The question was which biaxial strain in the (110) plane brings the density of C (Ia-3) to 3.54 g/cm³, give or take 0.02 g/cm³. I answered it with PBEsol runs in VASP. The calculations can only be done at -2.4, -1.2, 0, +1.2 and +2.4 %, so those are the values to pick from.

First I tried 0 %. The result was 3.62 g/cm³. The value is too high. From physics, stretching a crystal usually lowers its density. So the next run uses +2.4 %. The result is 3.46 g/cm³. A linear estimate from the last two runs puts the target near +1.2 %. I used +1.2 %, the closest setting available. The result was 3.54 g/cm³. So +1.2 % does it, with 3.54 g/cm³. In total I needed three runs.